At which share of Cl replaced by I does the density of KCl (rock salt) come to 2.518 g/cm³? The tolerance is 0.060 g/cm³. Runs are done with PET-OMAD-S in UPET. Calculations can be done for 0, 25, 50, 75 and 100 % and for no other settings.

The search starts at 50 %, which gives 2.667 g/cm³. This is too high. One run does not show which way to go, so a second run is made at 100 %. It gives 3.206 g/cm³.

A straight line through the last two runs reaches the target at about 36 %. The nearest available setting is 25 %. It gives 2.361 g/cm³. The search ends without a match. Settings 25 % and 50 % bracket the target of 2.518 g/cm³. Neither is close enough. 50 % comes closest, with 2.667 g/cm³. Interpolating between the two gives about 38 %.